To find a crystal with a volume per atom of 28.6 Å³ within 0.6 Å³ among 12 crystals of space group Cm, candidates are calculated one after another with LDA in the unnamed code.

The search can draw on the mean atomic mass, which is known for every candidate:

| candidate | mean atomic mass (u) |
|---|---|
| V3MoO8 | 31.4 |
| ZrTi2Pb3O9 | 63.5 |
| Nb4AsP3 | 67.4 |
| Al3Ga3Sb5As | 81.2 |
| MgCd2Hg2Te3S2 | 109.7 |
| Ge2Pb2Te3Se3 | 117.9 |
| SiGe9Sn2 | 76.6 |
| B2PN | 16.7 |
| Mg3AlCd3 | 62.4 |
| La3LuO6 | 68.8 |
| AlGa3B2Sb5As | 78.5 |
| Ga6As3P2N | 59.9 |

For crystals of space group Cm, earlier results link a higher mean atomic mass with a larger volume per atom in most cases, which indicates where to look next.

The search opens with Al3Ga3Sb5As, at 27.1 Å³.

Since the result falls short of the target, the next choice is MgCd2Hg2Te3S2, whose mean atomic mass of 109.7 u is higher. It yields 28.7 Å³.

This is the crystal sought, and the search ends.